On the share of S replaced by Se required for a given mean nearest-neighbour distance of ZrHf3S8 (single layer)

For ZrHf3S8 (single layer), the share of S replaced by Se is sought at which the mean nearest-neighbour distance equals 2.689 Å within a tolerance of 0.007 Å. The calculations are done with PBE in GPAW. Only the settings 0, 12.5, 62.5, 75 and 100 % are available for the runs.

At 62.5 %, the first calculation yields 2.611 Å. This value is too low. Since a single run does not show in which direction to move, a second run is made at 12.5 %. It gives 2.566 Å. The direction of the last step was wrong. The next run, at 100 % on the other side, gives 2.688 Å. This lies within the tolerance of the target value, and no further runs are needed.